We require a crystal, from 12 crystals of three elements, whose minimum direct gap is 3.811 eV (tolerance 0.200 eV). Each candidate is calculated in turn with VASP at the PBEsol+U level. Before these calculations, all structures had been relaxed using PBE. The candidates and their known mean atomic masses are listed below.

```
candidate  structure  mean atomic mass (u)
LiGaO2        Pna2_1                    27
TiSiO4            C2                    23
TiMnO3           R-3                    30
LiAgF2        P4/mmm                    38
W2MoO9        P4/mmm                    51
LiCuF2        P4/mmm                    27
KLiF2         P4/mmm                    21
MgZnF4       P-42_1m                    28
GaCuO2        Pna2_1                    41
MgZn3S4         R-3m                    44
ZrHfO4        I4_1md                    56
MgTiO3           R-3                    24
```

Earlier results for crystals of three elements show that those with a higher mean atomic mass mostly have a smaller minimum direct gap. This guides the choice of candidates.

First candidate: TiMnO3, giving a minimum direct gap of 2.675 eV. Next comes TiSiO4, chosen for its lower mean atomic mass of 23 u because the last result was too low, and it yields 4.139 eV. The straight line through the two latest results meets the target at a mean atomic mass of about 25 u. Among the remaining crystals MgTiO3, with 24 u, is closest, and its result is 3.866 eV. That identifies the crystal sought. The search is complete after three runs.